This record follows a search for the biaxial strain in the (0001) plane that brings the maximum zone-centre phonon frequency without LO shift of Pb3TeSe2 (P-3m1) to 138.0 cm⁻¹, within 0.4 cm⁻¹. All runs used PBEsol in Quantum ESPRESSO 7.5. Calculations are available only at the following settings: -1.5, -0.75, 0, +0.75 and +1.5 %.

The search begins with a run at 0 %. The result is 142.2 cm⁻¹. That is too high, and one run alone does not show which way to go, so a second run is made at +0.75 %. It gives 140.1 cm⁻¹. Drawing a straight line through the last two results, we expect the target at about +1.50 %. The run at +1.5 %, the nearest setting we can use, gives 137.8 cm⁻¹. With this result the target of 138.0 cm⁻¹ is met, and the search ends.

The following table gathers the runs discussed above and keeps the order in which they were made.

| strain (%) | max. phonon at Γ, no LO shift (cm⁻¹) |
|---|---|
| 0 | 142.2 |
| 0.75 | 140.1 |
| 1.5 | 137.8 |